This part asks at which pressure the lattice parameter c of Al6CuIr (P-6m2) comes to 7.650 Å, with a tolerance of 0.006 Å. To answer this, calculations were run with RPBE in VASP. Only a fixed set of settings is available for the runs, namely 0, 1.5, 3 and 6 GPa.

Starting at 6 GPa, the calculated value is 7.587 Å. Because pressure usually shortens the lattice parameters, and the value at this point is too low, it makes sense to move to 1.5 GPa. This run gave 7.680 Å. From the last two runs, a straight line would reach the target near 3.0 GPa. Since the nearest available setting is 3 GPa, the next run uses it and gives 7.646 Å. Since this lies within the tolerance, no further runs are needed.